This search varies the biaxial strain in the (111) plane for YZn (CsCl type). The target strain normal to the plane is 0.569 %, within 0.100 %. Each run is a calculation with r2SCAN in the unnamed code. Runs are possible only at -2, -1, +1 and +2 %.

First run at +2 %. Result: -0.895 %.

The value so far is too low. Since a crystal that is stretched in a plane usually gets thinner across it, the next setting is +1 %. It gives -0.469 %.

The last two runs define a straight line. It meets the target near -1.4 %. The closest setting is -1 %, which gives 0.515 %.

This lies within the tolerance. The search is complete after three runs.